MoTeSe (single layer): which biaxial strain in its plane gave the maximum zone-centre phonon frequency without LO shift we were after

The question was at which biaxial strain in its plane the maximum zone-centre phonon frequency without LO shift of MoTeSe (single layer) would reach 324.8 cm⁻¹, within 0.4 cm⁻¹, and we answered it with PBEsol calculations in GPAW. Only the settings 0, +1, +2 and +3 % are admissible for the calculations.

We opened with a run at 0 %. It returned 327.4 cm⁻¹. That first run, at the outermost setting, gave a value that was too high. Nothing lay past it, so we went the other way to +1 %, and the result was 324.8 cm⁻¹. This was close enough to 324.8 cm⁻¹, so no further runs were needed.